This search looks for the shear strain between [001] and [100] that gives MnFe2 (Fmmm) a mean nearest-neighbour distance of 2.411 Å, to within 0.002 Å. Each run is a PBE calculation in VASP. Runs can be made at 0, +1.5, +3 and +4.5 % only.

The first run is made at +1.5 %. The result is 2.426 Å. The value is above the target. The direction is not yet known, so a second run follows at 0 %. The result is 2.434 Å. A linear estimate from the last two runs puts the target near +4.3 %. The closest setting is +4.5 %, which gives 2.393 Å. By a linear estimate, the target lies at about +2.5 %. The run is made at +3 %, the nearest possible setting. It yields 2.410 Å. This is within the tolerance, and the search ended.